This run series determines the strain along [111] under uniaxial stress at which the volume per atom of MgCdGe (half-Heusler) reaches 21.73 Å³, within 0.01 Å³. Each run is a PET-OMAD-S calculation in UPET. Only the settings 0, +0.75, +1.5 and +2.25 % are available for runs.

A first calculation is made at +1.5 %. It returns 21.80 Å³. The current value is too high. It is known that stretching a crystal usually gives it more volume. The search therefore moves to 0 %, which gives 21.66 Å³. The last two results define a straight line. This line meets the target at about +0.75 %. The next run uses the nearest setting, +0.75 %, and gives 21.73 Å³. The result matches the target of 21.73 Å³ within the tolerance. No further runs are needed.

The following table summarizes every run. Rows follow the order in which the runs were made.

| strain (%) | volume per atom (Å³) |
|---|---|
| 1.5 | 21.80 |
| 0 | 21.66 |
| 0.75 | 21.73 |